Which of 11 crystals of space group Pnnm has a Young's modulus of 169 GPa, within 4 GPa? We calculated the Young's modulus with MACE-MPA-0 in MACE, one candidate at a time. The candidates and their mean nearest-neighbour distance, taken from earlier calculations, are given below.

```
candidate  mean nearest-neighbour distance (Å)
LaAuO2                                    2.13
CuPtSn2                                   2.68
LaAuSe2                                   2.61
Co2C                                      1.89
CuAuSn2                                   2.72
InTe                                      2.87
CuPdSn2                                   2.69
Mg3B2Se6                                  2.17
Mg3B2S6                                   2.03
CoNiSn2                                   2.60
MgSi2B2                                   2.11
```

The choice of candidates followed a trend from earlier results for crystals of space group Pnnm. In these, the Young's modulus mostly falls as the mean nearest-neighbour distance rises.

We began with Mg3B2S6, which gives 70 GPa. To raise the result, we chose Co2C, whose mean nearest-neighbour distance is smaller (1.89 Å). This gives 171 GPa. With 171 GPa, Co2C meets the target. This took two runs.